The aim was to find, among 13 crystals of space group P3m1 that contain carbon, one whose transverse speed of sound is 6.67 km/s to within 0.06 km/s, calculating candidates one after another with PET-MAD-S 1.6 in UPET.

The table gives the known mean atomic mass of every candidate.

```
candidate   mean atomic mass (u)
Hf3TiAl2C2                 82.67
Nb4P3C                     59.57
HfMoC                      95.48
Si4GeC5                    24.50
Nb2MoCN2                   53.63
TaNb2Si3C6                 43.59
Nb2W2CN3                   75.94
Zr3Mo3C2N4                 53.46
Ta2NbSiC4                  66.37
TaNb2CN2                   67.80
TaMo2CN2                   68.81
Nb5MoP3C3                  57.45
HfNbCN                     74.35
```

Earlier results for crystals of space group P3m1 that contain carbon show that those with a higher mean atomic mass mostly have a lower transverse speed of sound, which guides the choice among these candidates. For Nb4P3C, the first candidate, the transverse speed of sound is 3.75 km/s. This is too low, so we turned to a crystal with a lower mean atomic mass: Si4GeC5, whose mean atomic mass is 24.50 u, gives 6.69 km/s. This is within the tolerance, so the crystal sought has been found after two runs.